# Searching crystals of space group Imm2 for a chosen bulk modulus

Using UPET 0.3.1 with PET-MAD-S 1.6, the bulk modulus is calculated for one candidate at a time, to find which of 10 crystals of space group Imm2 has a value of 205.1 GPa, within 7.0 GPa.

The table below lists the volume per atom of each candidate, taken from earlier calculations.

| candidate | volume per atom (Å³) |
|---|---|
| HfReTe2S2 | 24.59 |
| Al2GaSb2P | 26.05 |
| Zn3Cd2Te4Se | 29.82 |
| ScZr3Si4 | 17.76 |
| Sc8Te3Se5 | 22.27 |
| In2BSb2As | 26.20 |
| Ga3Sb2As | 26.75 |
| Hf2Ta2NbC5 | 11.62 |
| W3Si5Ge | 13.61 |
| Ti2NbWO8 | 11.00 |

For crystals of space group Imm2, previous calculations suggest that a larger volume per atom usually goes together with a smaller value of the bulk modulus. The search made use of this trend. The search starts with Al2GaSb2P, which gives 57.3 GPa. This is too low, so the next candidate has a smaller volume per atom: W3Si5Ge, with 13.61 Å³. It gives 197.2 GPa. A linear estimate points to a volume per atom of about 12.91 Å³. Among the remaining crystals, Hf2Ta2NbC5 is closest (11.62 Å³). For it, 245.2 GPa is found. Since no untried candidate has a volume per atom between 11.62 Å³ and 13.61 Å³, which is where the results and the search rule place the wanted crystal, the search ends without a result. W3Si5Ge came closest, with 197.2 GPa.